We determine the pressure at which the density of Pt (fcc) reaches 22.68 g/cm³ within 0.07 g/cm³, using WC calculations in SIESTA 5.4.2. Calculations are available only at the following settings: 0, 5, 10 and 20 GPa.

The first setting, 10 GPa, yields 22.14 g/cm³. It is known that pressure raises the density. As the value so far is too low, the search moves to 20 GPa, which gives 22.71 g/cm³. This agrees with the target within the tolerance. The search ends after two runs. The interpolated setting for exactly 22.68 g/cm³ is about 19.47 GPa.